Calculations with SevenNet-0 in SevenNet are used to find the share of Lu replaced by Sc that brings the density of Lu8Te (P-62m) to 4.6 g/cm³ within 0.3 g/cm³. Only the following settings can be evaluated: 0, 37.5, 62.5, 87.5 and 100 %.

The first run, at 100 %, gives 3.7 g/cm³. The first run, at the extreme setting, fell short of the target. The search is thus confined to one side, and the next run, at 87.5 %, gives 4.6 g/cm³. With 4.6 g/cm³ at 87.5 %, the result lies within the tolerance, and the search is concluded after two runs.